HfPbO3 (cubic perovskite): adjusting pressure to reach a chosen volume per atom

We determine the pressure for which the volume per atom of HfPbO3 (cubic perovskite) equals 14.302 Å³ within 0.070 Å³, and we do so by running PBE calculations in Quantum ESPRESSO. The calculations are possible at 0, 4, 8 and 16 GPa and at no other setting.

The search starts at 4 GPa, where the result is 14.100 Å³. So far the result is too low. We know that pressure lowers the volume per atom. This points to 0 GPa, which yields 14.429 Å³. The target of 14.302 Å³ lies between the results for 0 GPa and 4 GPa, two neighbouring settings, but neither result falls within the tolerance. The closest is 0 GPa, with 14.429 Å³. A straight line between the two results reaches the target at about 1.5 GPa.